A target minimum direct gap sought across crystals that contain phosphorus

Out of 11 crystals that contain phosphorus, the search looks for one with a minimum direct gap of 1.885 eV ± 0.200 eV. Each candidate is calculated in turn with PBE in GPAW. The crystal structures were relaxed beforehand with PBEsol. The mean atomic mass of each candidate is already known and is listed below.

| candidate | structure | mean atomic mass (u) |
|---|---|---|
| AlGa2As2P | I-4m2 | 58 |
| Ga2InP3 | P3m1 | 58 |
| GaIn2P3 | I-4m2 | 65 |
| AlBSbP | P3m1 | 48 |
| AlPO4 | P3_221 | 20 |
| AgPF4 | Cmmm | 36 |
| Ga4InP5 | I-4 | 55 |
| Ga7AsP6 | Cm | 53 |
| Al2BP3 | I-4m2 | 26 |
| AlPO4 | I-4 | 20 |
| Ga2AsP | R3m | 61 |

Earlier results for crystals that contain phosphorus show that those with a higher mean atomic mass mostly have a smaller minimum direct gap. This guides the choice of the next candidate.

The first candidate is Ga4InP5, with a minimum direct gap of 1.639 eV.

Since the result is below target, Ga7AsP6 is chosen for its lower mean atomic mass of 53 u. It gives 1.696 eV.

This value lies within the tolerance, which identifies the crystal sought. The search stops after two runs.